Goal: the shear strain between [110] and [001] that brings the mean nearest-neighbour distance of SiGe (zinc blende) to 2.411 Å, within 0.002 Å. Each run is a calculation with PBE in VASP. For reference, the settings that can be run are 0, +1.8, +3.6 and +5.4 %. Values in between cannot be computed directly.

First run: at +5.4 %, the value is 2.401 Å.
Only one direction is open now. The first run used the setting at the edge of the range and fell short, so the next run uses +1.8 %. Its result is 2.421 Å.
A linear estimate from the last two points puts the target near +3.6 %. I run at +3.6 %, the closest setting, and get 2.411 Å.
The target of 2.411 Å is now met within the tolerance, so the search ends after three runs.